### Target density of Ti2FeS4 (spinel): search over pressure

Runs with PET-OMat-S in UPET 0.3.1 determine at which pressure the density of Ti2FeS4 (spinel) comes to 4.06 g/cm³, within 0.02 g/cm³. The settings open to calculation are 0, 2, 4 and 6 GPa, and no others.

A first run at 0 GPa yields 3.70 g/cm³. The current value is too low. It is known that pressure raises the density. The next setting is therefore 2 GPa, giving 3.79 g/cm³. The change was in the right direction but insufficient, so 6 GPa is next: 4.05 g/cm³. This meets the target within the tolerance. The search ends after three runs.